### Tuning the density of TiTeSe2 (Pm) by strain along [100] under uniaxial stress

Target: a density of 5.92 g/cm³ (within 0.01 g/cm³) for TiTeSe2 (Pm). The strain along [100] under uniaxial stress is varied and each setting is calculated with r2SCAN+D3(BJ) in GPAW. The answer is limited to the computed settings, which are 0, +1.2, +2.4 and +3.6 %.

The search begins at 0 % with a result of 6.02 g/cm³. The last result is too high. As stretching a crystal usually lowers its density, the next candidate is +1.2 %, whose run gives 5.97 g/cm³.

By linear estimate from the last two runs, the target lies near +2.4 %. The run at +2.4 %, the closest setting available, gives 5.92 g/cm³. The result meets the target of 5.92 g/cm³ within the tolerance. The search is complete.